At which share of Zr replaced by Hf does the density of La2Zr2O7 (Fd-3m) reach 6.31 g/cm³, within 0.10 g/cm³? This is answered here by calculations with r2SCAN in the unnamed plane-wave code. For reference, the available settings are 0, 25, 50, 75 and 100 %, and no others.

The first run, at 100 %, gives 7.93 g/cm³. A value above the target at the outermost setting leaves settings on one side only. The next, 50 %, yields 6.97 g/cm³. A linear estimate based on the two most recent runs points to about 16 %. Running at the nearest setting, 25 %, gives 6.49 g/cm³. That was a step in the right direction, though too short. At 0 %, further along, the result is 6.01 g/cm³. Neither 0 % nor 25 % gives a result within the tolerance, although the target of 6.31 g/cm³ lies between them and they are neighbours. The closer of the two is 25 %, at 6.49 g/cm³. Linear interpolation puts the target at about 16 %.